At which biaxial strain in the (001) plane does the volume per atom of Fe3CoB4 (Pm) reach 7.81 Å³, to within 0.01 Å³? Calculations with PBE in VASP 6.6.1 can answer that. Here the choice is restricted: a run can be set up at -2.25, -1.5, -0.75 and 0 %, but nowhere else.

The search opens at 0 %, with a result of 7.91 Å³. It is well established that stretching a crystal usually gives it more volume. Given that the current value is too high, −1.5 % is the natural next choice, and it yields 7.81 Å³. That meets the target within the tolerance, so no further runs are needed.